This memo tracks a search: for Si2N2O (Cmc2_1), what biaxial strain in the (001) plane brings the band gap to 5.748 eV within 0.020 eV? Each run uses r2SCAN in the unnamed code. The settings available for runs are -2.4, -1.6, -0.8 and 0 %, and only those.

We start at 0 % and get 5.611 eV.

Run one was already at the end of the range, and the value was too low. That leaves one direction to go, so the next run used -0.8 %. Result: 5.741 eV.

That is inside the tolerance, so the search stops here after two runs.